**Matching a set volume per atom within a group of crystals that contain gold**

Which of 11 crystals that contain gold has a volume per atom of 14.8 Å³, within 0.1 Å³? The volume per atom is calculated for one candidate at a time, with EAM in LAMMPS.

The table lists the candidates with their known mean atomic mass.

| candidate | mean atomic mass (u) |
|---|---|
| CuAuPd (P2/c) | 122.31 |
| Au5Mo (P-3m1) | 180.13 |
| Au2PdPt (P-6m2) | 173.86 |
| Ni5Au2 (C2/m) | 98.20 |
| Au4Pt (R-3m) | 196.59 |
| Cu7Ag2Au3 (P-4m2) | 104.29 |
| CoCuAu2Pd2 (Pm) | 121.54 |
| TiAu7Pt (Imm2) | 180.19 |
| NiAu3 (P6_3/mmc) | 162.40 |
| AgAu3 (Cu3Au type) | 174.69 |
| Ag2Au3Pt5 (P1) | 178.21 |

Earlier results for crystals that contain gold suggest a rule. A higher mean atomic mass mostly comes with a larger volume per atom. Candidates were chosen with this in mind.

The search starts with Au4Pt. The result is 16.6 Å³.

This exceeds the target. NiAu3 is chosen next, since its mean atomic mass of 162.40 u is lower. The result is 15.6 Å³.

The result is too high. The next crystal, CoCuAu2Pd2, has a lower mean atomic mass of 121.54 u. It yields 14.6 Å³.

A straight line through the last two results puts the target at a mean atomic mass of about 129.71 u. Of the remaining candidates, CuAuPd comes nearest, with 122.31 u. It gives 14.7 Å³.

This is the crystal that was looked for. No further crystals were checked.